## Selecting from crystals of space group I4/mmm by their formation energy

The aim is to find, among 15 crystals of space group I4/mmm, a crystal whose formation energy is -1.189 eV/atom within 0.040 eV/atom. We calculate one candidate after another, using PBEsol in VASP.

Earlier calculations provide the mean nearest-neighbour distance of every candidate. We collect them in the following table.

```
candidate,mean nearest-neighbour distance (Å)
SrNi2As2,2.53
ZnGe4S5,2.51
Zn2Ni5Cu,2.49
Zn3Te2S,2.57
Mg3Zn2O5,2.10
ZnIr2B2,2.22
ScZn2Ge2,2.60
InTl5Bi6,3.36
Ag2SnBr4Cl2,2.70
TaRe2,2.72
Sc3B2N5,1.80
ThAu2Si2,2.59
ZnCdSn6Te8,3.02
TaNb4N5,2.17
Nb2Ru,2.74
```

To choose the next candidate, we rely on a trend seen in earlier results for crystals of space group I4/mmm: a larger mean nearest-neighbour distance mostly comes with a higher formation energy.

Starting with Nb2Ru, we get -0.175 eV/atom.

The value is too high. Mg3Zn2O5 has a smaller mean nearest-neighbour distance, namely 2.10 Å, so it comes next, giving -2.248 eV/atom.

Going by a linear estimate through the last two results, the target lies at a mean nearest-neighbour distance near 2.43 Å. Among the remaining crystals, Zn2Ni5Cu is closest with 2.49 Å, and it gives -0.117 eV/atom.

Drawing a straight line through the last two points, we expect the target at a mean nearest-neighbour distance of roughly 2.29 Å. ZnIr2B2, with 2.22 Å, is nearest among those left. Its result is -0.323 eV/atom.

The result is above the target, so we pick a crystal with a smaller mean nearest-neighbour distance. TaNb4N5, at 2.17 Å, gives -1.195 eV/atom.

So this is the crystal in question, and no further candidates need to be checked.